## Which of the crystals that contain scandium has the wanted volume per atom

The question is which of the 9 crystals that contain scandium reaches a volume per atom of 11.286 Å³ within 0.400 Å³. Each candidate gets its own calculation with PBEsol in VASP.

The mean atomic mass of each candidate is already known:

```
candidate             mean atomic mass (u)
ScAl2InN4 (Ama2)                      33.7
ScCuS2 (P-4m2)                        43.2
YSc2AlN4 (P2/m)                       32.7
Sc6Al3GaB2N12 (P31m)                  25.4
Y2ScAl2In3N8 (Pm)                     45.8
Sc8TeSe7 (C2/m)                       65.0
ScNbO4 (I-4m2)                        33.6
YSc2InO6 (R32)                        39.0
Sc2Ir (I4/mcm)                        94.0
```

In crystals that contain scandium, mean atomic mass and volume per atom mostly rise together, according to earlier results. So a higher mean atomic mass points to a larger volume per atom. This guides the choice.

Sc8TeSe7 goes first and gives 20.366 Å³.

That is too high. The next candidate has a lower mean atomic mass. It is Sc6Al3GaB2N12, at 25.4 u, and it gives 11.523 Å³.

Sc6Al3GaB2N12 gives 11.523 Å³, which meets the target of 11.286 Å³. The search needed two runs.